### Using biaxial strain in the (0001) plane to steer Ba3BPO3 (P6_3/mmc) toward a chosen maximum zone-centre phonon frequency without LO shift

Target: a maximum zone-centre phonon frequency without LO shift of 1189 cm⁻¹ for Ba3BPO3 (P6_3/mmc), with a tolerance of 2 cm⁻¹. The setting to vary is the biaxial strain in the (0001) plane, and the calculations use PBEsol in the unnamed code. We can only run the calculations at -1, 0, +1 and +2 %.

We start at +1 % and get 1177 cm⁻¹. That is too low. One run does not show which way to go, so a second run follows at 0 %. It gives 1190 cm⁻¹. The value lies within the tolerance of the target, so no further runs are needed. The runs, interpolated, would give exactly 1189 cm⁻¹ at about +0.08 %.